### Screening crystals of space group Fmmm for a crystal with a given density

We want to find, among 13 crystals of space group Fmmm, one whose density is 11.1 g/cm³ to within 0.4 g/cm³. Each candidate is calculated in turn with PET-OMat-S in UPET.

The candidates and their known mean atomic mass are these:

\begin{tabular}{lr}
\hline
candidate & mean atomic mass (u) \\
\hline
Ti4Si3Ge & 43.5 \\
TaNb2 & 122.3 \\
W2Mo3 & 131.1 \\
Fe3Co2 & 57.1 \\
YScIn2N4 & 52.4 \\
BaPd2As2 & 100.0 \\
HfNbC2 & 73.9 \\
NaPdPb & 112.2 \\
NbW2 & 153.5 \\
W2MoSi6 & 70.2 \\
Al2TeS & 53.4 \\
Hf3Co4Ni2Si6 & 70.5 \\
CrFeB & 39.6 \\
\hline
\end{tabular}

Earlier results help here. Among crystals of space group Fmmm, those whose mean atomic mass is higher mostly have a density that is higher, and this guides the choice.

1. For Hf3Co4Ni2Si6, the first candidate, the result is 8.7 g/cm³.
2. The result is too low. Following the rule of thumb, we pick BaPd2As2, which has a higher mean atomic mass of 100.0 u, and obtain 7.7 g/cm³.
3. With BaPd2As2 the result moved away from the target, so the mean atomic mass does not account for everything. Since the result is too low, we move to W2Mo3, whose mean atomic mass of 131.1 u is higher. Its result is 13.7 g/cm³.
4. A linear estimate from the last two results suggests a mean atomic mass near 117.6 u. The closest remaining candidate is TaNb2, at 122.3 u, which yields 11.1 g/cm³.

This is the crystal we wanted, and the search ended after four runs.